A crystal is sought among 13 films that contain selenium whose electron affinity lies within 0.05 eV of 3.50 eV. The candidates are calculated in turn with PBE, run in VASP 6.6.1. Earlier calculations have already determined the band gap of each candidate. These values are listed here.

| candidate | crystal structure | film | band gap (eV) |
|---|---|---|---|
| Zn4CdSe4S(100) | Imm2 | 8.2 Å | 1.80 |
| Zn2TeSe(11-20) | R3m | 4.2 Å | 2.35 |
| BaAg2SnSe4(010) | I222 | 11.6 Å | 1.09 |
| Sn2SeS(100) | Pmn2_1 | 4.1 Å | 0.88 |
| Zn5Se3S2(100) | I-4m2 | 6.0 Å | 1.98 |
| CdSe2(001) | Pa-3 | 6.7 Å | 0.81 |
| Zn2CdSeS2(100) | Imm2 | 4.0 Å | 2.31 |
| Zr5Se2O8(001) | – | 14 Å, Se at the surface | 1.72 |
| Te5Se(100) | C2 | 11.7 Å | 0.55 |
| GaCuSe2(110) | I-42d | 8.0 Å | 0.99 |
| HgSe(110) | zinc blende | 4.4 Å | 1.12 |
| PbSe(001) | rock salt | 12.4 Å | 1.04 |
| Y2SeO2(11-20) | P-3m1 | 3.8 Å | 2.33 |

For films that contain selenium, earlier results suggest that a larger band gap usually comes with a smaller electron affinity, so the choice follows that trend.

We start with BaAg2SnSe4(010), which gives 4.23 eV. The value is too high. Moving to a larger band gap, we calculate Zn5Se3S2(100), whose band gap is 1.98 eV, and obtain 3.76 eV. This is too high, so a crystal with a larger band gap is taken next: Zn2CdSeS2(100), with 2.31 eV. It gives 3.52 eV. This matches the target of 3.50 eV within the tolerance. The crystal sought has been found.